Question: at which strain along [010] under uniaxial stress does ZrTiTe4 (P2/m) reach a mean nearest-neighbour distance of 2.8124 Å, to within 0.0004 Å? The answer comes from rev-vdW-DF2 calculations run in VASP 6.6.1. Runs exist for -2.4, -1.2, 0, +1.2 and +2.4 % and for no other settings.

We start at 0 %, which gives 2.8100 Å.

The value so far is too low. Since stretching a crystal usually moves its atoms apart, the next setting to try is +1.2 %, which gives 2.8121 Å.

This hits the target. The setting is +1.2 %, with a value of 2.8121 Å, found in two runs.